**Biaxial strain in the (010) plane as a control parameter for the mean nearest-neighbour distance of HfNiSiGe (Pmn2_1)**

For HfNiSiGe (Pmn2_1), the biaxial strain in the (010) plane required to bring the mean nearest-neighbour distance to 2.416 Å, within 0.002 Å, was established by a series of PBEsol calculations with VASP 6.6.1. No runs are possible at settings other than -2.4, -1.2, 0, +1.2 and +2.4 %.

The first calculation, performed at -1.2 %, yielded 2.421 Å. The value obtained so far was too high. Since stretching a crystal usually moves its atoms apart, the search moved to -2.4 %, which gave 2.417 Å. The deviation from the target of 2.416 Å is smaller than the tolerance, and the search was stopped at this point.